Searching crystals of space group P6_3/mmc that contain carbon for a target formation energy

The aim was to identify which of 8 crystals of space group P6_3/mmc that contain carbon had a formation energy of 0.3609 eV/atom within 0.0900 eV/atom. Candidates were calculated one after the other with r2SCAN in the unnamed plane-wave code. The volume per atom of each candidate, known from earlier calculations, is listed below.

```
candidate	volume per atom (Å³)
ScGa3C3	12.1
NaLiCO3	11.8
Na2CO3	12.0
ScAl3C3	11.6
Li2CO3	9.4
ScTl3C3	17.1
LuIn3C3	16.0
ScIn3C3	15.5
```

For crystals of space group P6_3/mmc that contain carbon, earlier results indicated that the formation energy was mostly higher when the volume per atom was larger. The choice of candidates followed this trend.

The calculation for Na2CO3, the first candidate, yielded −1.8684 eV/atom. This result was too low, so a crystal with a larger volume per atom was taken next: ScTl3C3, with 17.1 Å³, gave 0.9693 eV/atom. A straight line through the last two results placed the target at a volume per atom of about 16.0 Å³. Of the remaining candidates, LuIn3C3 came closest, with 16.0 Å³, and gave 0.3476 eV/atom. The result met the target of 0.3609 eV/atom within the tolerance, and this crystal was taken as the one sought.